Using PET-OMAD-S in UPET, we searched for the share of Pd replaced by Pt giving a lattice parameter c of 17.62 Å for CoPdO2 (R-3m), to within 0.01 Å. The search was limited to the settings for which runs were possible, namely 0, 33.3, 66.7 and 100 %.

At 100 %, the first result was 17.68 Å. With the first run at one end of the range and its value too high, the remaining settings all lay on one side. We ran 66.7 % next and obtained 17.67 Å. Moving further in the same direction, we ran at 0 % and obtained 17.62 Å. It was within the tolerance, so the search stopped there.

For reference, the table gives every run in the order it was made.

| share replaced (%) | c (Å) |
|---|---|
| 100 | 17.68 |
| 66.7 | 17.67 |
| 0 | 17.62 |